B2PN (R3m): ionisation energy against thickness of a film with (11-20) faces

Target: an ionisation energy of 5.190 eV for B2PN (R3m), within 0.030 eV. The thickness of a film with (11-20) faces is varied in r2SCAN runs with VASP. We can run at 5.8, 7.2, 8.6 and 10.1 Å only.

The first run, at 5.8 Å, gives 5.553 eV. Because the first run already sits at the end of the available range and its result is too high, the search continues on the one remaining side with 7.2 Å, which yields 5.202 eV. That is close enough to the target of 5.190 eV, and the search stops after two runs.